A target elastic constant C33 among crystals that contain germanium

Our search covers 11 crystals that contain germanium. The target is an elastic constant C33 of 115.17 GPa with a tolerance of 10.00 GPa. Each step is one calculation with HSE06 in the unnamed code.

Earlier calculations provide a useful starting point. The table lists the formation energy of every candidate.

| candidate | structure | formation energy (eV/atom) |
|---|---|---|
| RuMoGe | P-6m2 | −0.1940 |
| HfTaGe | I4/mmm | −0.6743 |
| SrCuAuGe2 | I-4m2 | −0.4302 |
| BaAuSi2Ge | I4mm | −0.3711 |
| CoGe2 | I4/mcm | 0.1034 |
| ZrNiGe2 | P4/nmm | −0.6190 |
| Ca6SiGeO2 | P4/mmm | −1.5527 |
| RuGe2 | I4/mcm | −0.2051 |
| Sr6SiGeO2 | P4/mmm | −1.3974 |
| TaNbGe | I4/mmm | −0.4226 |
| ZrCoGe2 | P4/nmm | −0.4630 |

We can make use of earlier results for crystals that contain germanium. In those, the formation energy and the elastic constant C33 mostly rise together, so a higher formation energy points to a higher elastic constant C33.

We begin with CoGe2. Its elastic constant C33 comes out as 307.63 GPa. Too high. To bring the value down, we move to a lower formation energy. The next candidate is ZrNiGe2 with −0.6190 eV/atom, and it gives 186.93 GPa. The value is above the target. We therefore choose HfTaGe, which has a lower formation energy of −0.6743 eV/atom, and obtain 328.75 GPa. For HfTaGe the value went the wrong way, although the rule of thumb said otherwise. The formation energy alone does not decide the outcome, and we continue. We are above the target, so the next crystal should have a lower formation energy. Sr6SiGeO2 fits, with −1.3974 eV/atom, and gives 107.82 GPa. The result lies within the tolerance, so we have found the crystal we wanted after four runs.